**Strain along [100] under uniaxial stress and the minimum direct gap of SnSiO4 (P2_1/c): locating a target value**

We want the minimum direct gap of SnSiO4 (P2_1/c) to be 1.88 eV, within 0.01 eV. The question is which strain along [100] under uniaxial stress gives this. Calculations with LDA in SIESTA answer it. Only the following settings can be computed: -1, 0, +1 and +2 %.

We start at 0 %. The result is 1.93 eV. The value is above the target. We do not yet know the direction. A second run at +2 % gives 1.81 eV.

A straight line through the last two runs reaches the target at about +0.8 %. The nearest setting available is +1 %. It gives 1.87 eV. This meets the target of 1.88 eV within the tolerance. The search took three runs.